Which of the 8 crystals of space group Pm has an effective electron mass of 0.262 mₑ, to within 0.020 mₑ? Calculations with PBEsol in VASP answer this, taking one candidate at a time. Structures: relaxed with PBE prior to these calculations.

For each candidate, the band gap is available from earlier calculations. The values are these:

| candidate | band gap (eV) |
|---|---|
| Si7SnC8 | 1.40 |
| Si13Ge3 | 0.46 |
| Mg3Cd5O8 | 0.54 |
| ZrHfSi2O8 | 4.17 |
| ZrHfGe2O8 | 3.61 |
| Al2GaInN4 | 1.54 |
| HfSi4GeN8 | 2.67 |
| Si2GeSnO8 | 1.96 |

Among crystals of space group Pm, a larger band gap has in earlier results mostly gone with a larger effective electron mass. The choice of candidates follows this rule.

The first run, on ZrHfSi2O8, yields 1.868 mₑ. Since the value lies above the target, Si13Ge3 is chosen for its smaller band gap of 0.46 eV. It yields 0.264 mₑ. This crystal is the one sought, and the search ends after two runs.